**Finding the biaxial strain in the (0001) plane that gives PtGeSe2S2 (P3m1) a target volume per atom**

The goal is a volume per atom of 20.35 Å³, within 0.04 Å³, for PtGeSe2S2 (P3m1), and the setting we vary is the biaxial strain in the (0001) plane. All runs use PBE+D3(BJ) in GPAW 26.7.0. The calculations can only be carried out at -3, -1.5, 0, +1.5 and +3 %, so the answer has to come from among these settings.

At -3 %, the first calculation yields 19.78 Å³.

Our current value is too low. Physics points the way here: stretching a crystal usually gives it more volume. Following that, we moved to -1.5 % and obtained 19.90 Å³.

Fitting a straight line through the two most recent results gives about +4.1 %, and the nearest setting, +3 %, yields 20.47 Å³.

Drawing a straight line through the last two results puts the target near +2.1 %, so we run at +1.5 %, the closest setting available, and get 20.26 Å³.

No available setting gives a result within the tolerance. The target, 20.35 Å³, falls between what +1.5 % and +3 % produce, and these two are neighbours in the range. Of them, +1.5 % comes closest at 20.26 Å³. Interpolating linearly between the two results puts the target at roughly +2.1 %.

Below, each run mentioned in the text appears once, in the same order as it was made.

| strain (%) | volume per atom (Å³) |
|---|---|
| -3 | 19.78 |
| -1.5 | 19.90 |
| 3 | 20.47 |
| 1.5 | 20.26 |